Pressure and the product of resistivity and mean free path of NiB (Cmcm)

The target was a product of resistivity and mean free path of 10.76 ×10⁻¹⁶ Ω m², within 0.02 ×10⁻¹⁶ Ω m², for NiB (Cmcm), to be reached by choosing the pressure. The calculations were done with PBEsol in VASP 6.6.1. Only 0, 3, 6, 9 and 12 GPa were available as settings for the runs.

The first calculation was done at 0 GPa and gave 10.84 ×10⁻¹⁶ Ω m². Because the first run had already used an extreme setting and its value was too high, the search could only move in one direction. The next run used 6 GPa, which gave 10.73 ×10⁻¹⁶ Ω m². The straight line through the two latest points met the target at about 4.4 GPa. At 3 GPa, the nearest available setting, the result was 10.81 ×10⁻¹⁶ Ω m². The search closed with no setting inside the tolerance. The results for 3 GPa and 6 GPa, two neighbouring settings, lay on either side of 10.76 ×10⁻¹⁶ Ω m². Of these, 6 GPa was closer, giving 10.73 ×10⁻¹⁶ Ω m². A linear estimate put the target at roughly 4.9 GPa.